At which biaxial strain in the (0001) plane does the density of ZrMoN2 (P-3m1) come to 8.43 g/cm³? We accept results within 0.03 g/cm³. The calculations use PET-OMAD-S in UPET 0.3.1. Only the following settings are possible for the runs: -4.5, -3, -1.5 and 0 %.

We begin with a run at −4.5 %. It gives 8.86 g/cm³.

The result was too high, so the setting had to change. From physics, stretching a crystal usually lowers its density. This points to −1.5 %, which gave 8.43 g/cm³. So the target of 8.43 g/cm³ is met within the tolerance. It took two runs.